AlInAsP (R3m): setting the minimum direct gap by biaxial strain in the (0001) plane

This section looks for the biaxial strain in the (0001) plane that brings the minimum direct gap of AlInAsP (R3m) to 0.65 eV within 0.01 eV. Each run is a PBEsol calculation in VASP 6.6.1. Runs can only be done at the following settings: 0, +1, +2 and +3 %.

The first run, at 0 %, gives 0.75 eV. The first run used the setting at one end of the range, and its result was already too high. That leaves only the settings on one side, so the next run uses +2 %, which gives 0.70 eV. We moved in the right direction but are not there yet. The next run, further on at +3 %, gives 0.65 eV. That falls within the tolerance, so the search is finished.